## Solving for pressure: the band gap of BeCdSi2P4 (I-4)

We look for the pressure that brings the band gap of BeCdSi2P4 (I-4) to 1.11 eV within 0.02 eV, using PBE in Quantum ESPRESSO. Runs are possible at 0, 4, 8, 12 and 16 GPa, and at no other setting.

The search begins at 0 GPa, which gives 1.36 eV.

We start at the end of the available settings, and the value comes out too high. The remaining settings all lie on one side, so we take 8 GPa next and find 1.19 eV.

The last two runs, joined by a straight line, reach the target near 11.8 GPa. The run at 12 GPa, the nearest setting, returns 1.11 eV.

That is close enough to the target 1.11 eV, and the search ends. It takes three runs in total.

Here are all the runs from the steps above, listed in the order in which they run.

\begin{tabular}{lr}
\hline
pressure (GPa) & band gap (eV) \\
\hline
0 & 1.36 \\
8 & 1.19 \\
12 & 1.11 \\
\hline
\end{tabular}